Calculations with PBEsol in Quantum ESPRESSO are used to find the biaxial strain in the (100) plane at which In2Au2S3O3 (C2) has an in-plane stress of 1.5 GPa, within 0.1 GPa. Runs are possible only at the following settings: -2, -1, +1 and +2 %.

At −2 %, a value of −1.4 GPa is obtained in the first run. The value obtained so far is too low. Since more stretching needs more tensile stress, +1 % was run next, and 0.7 GPa was obtained. A linear estimate from the last two runs places the target at about +2.1 %. The run is made at +2 %, the nearest available setting, and gives 1.5 GPa. The target of 1.5 GPa is thereby met within the tolerance. No further runs are needed.

All runs are reported below in the sequence in which they were performed.

```
strain (%)  in-plane stress (GPa)
−2                           −1.4
1                             0.7
2                             1.5
```